# Search over biaxial strain in the (001) plane for a chosen band gap of Ta2O5 (C2/c)

This search looks for the biaxial strain in the (001) plane at which the band gap of Ta2O5 (C2/c) equals 3.03 eV within 0.01 eV. Each run is a PBEsol calculation in VASP 6.6.1. The available settings are -1.2, 0, +1.2 and +2.4 %. I cannot run the calculation at any other value.

I start at 0 %, which gives 3.09 eV. Since the result is too high and one point does not show the direction, I add a run at −1.2 %. It yields 3.14 eV.

A linear estimate from the last two runs puts the target near +1.4 %, so I run at +1.2 %, the closest setting available. It gives 3.03 eV. That is within the tolerance, so the search stops here.